# How we picked a crystal by its exciton binding energy from crystals of two elements

Here the task was to find, among 11 crystals of two elements, a crystal with an exciton binding energy of 2.88 eV (tolerance 0.20 eV). We worked through them one by one with G0W0+BSE calculations in VASP. All the crystal structures had been relaxed beforehand with HSE06+D3, and those were the structures the calculations used.

The table below gave the refractive index at 589 nm with excitons for every candidate, taken from earlier calculations.

```
candidate,"refractive index at 589 nm, with excitons"
Se2C (Pbcn),1.96
GeI3 (R-3),2.10
HgCl2 (CdI2 type),2.19
SF6 (Im-3m),1.32
SO2 (Aea2),1.52
AsCl3 (R-3),1.75
CO2 (rutile),1.43
GeBr3 (R-3),1.80
HgCl (I4/mmm),2.23
CF4 (C2/c),1.30
CO2 (Pbcn),1.41
```

The choice was guided by earlier results for crystals of two elements, where those with a higher refractive index at 589 nm with excitons mostly had a smaller exciton binding energy.

We started with CO2 (rutile), which gave 4.88 eV.

The value was too high. Next came GeBr3, a crystal with a higher refractive index at 589 nm with excitons (1.80), and it gave 1.54 eV.

We drew a straight line through the last two points, which hit the target at a refractive index at 589 nm with excitons of about 1.65. The closest remaining candidate was AsCl3 (1.75), and it came out at 1.80 eV.

With the result below the target, we chose SO2, which had a lower refractive index at 589 nm with excitons at 1.52, and got 4.11 eV.

So this is where the search ended. From the results so far and the rule we followed, the crystal we wanted should have had a refractive index at 589 nm with excitons between 1.52 and 1.75, but none of the untried candidates fell in that range. The closest we got was AsCl3, at 1.80 eV, and that was after four runs.